**Which of the crystals of space group Pmc2_1 that contain nitrogen reaches the wanted density?**

We search 10 crystals of space group Pmc2_1 that contain nitrogen for one with a density of 5.2 g/cm³, within 0.1 g/cm³, and calculate each candidate in turn with SevenNet-l3i5 in SevenNet 0.13.0.

The table lists the mean atomic mass of each candidate, which is already known.

| candidate | mean atomic mass (u) |
|---|---|
| In2PN | 68.7 |
| GaAlN2 | 31.2 |
| ScAlN2 | 25.0 |
| ScGaN2 | 35.7 |
| GaInN2 | 53.1 |
| ZnSnN2 | 53.0 |
| AlGaPN | 35.4 |
| B2PN | 16.7 |
| YGaN2 | 46.7 |
| WMoN2 | 77.0 |

Earlier results for crystals of space group Pmc2_1 that contain nitrogen show that those with a higher mean atomic mass mostly have a higher density. We use this to guide the choice.

For ScAlN2, the first candidate, we get 3.3 g/cm³.

We need a higher result, so we take ScGaN2, with a higher mean atomic mass of 35.7 u. The calculation gives 4.5 g/cm³.

From the last two points, a straight line gave about 41.9 u for the mean atomic mass at the target. YGaN2, with 46.7 u, was nearest among those left and gave 5.2 g/cm³.

That makes this crystal the one we want, and we stop here.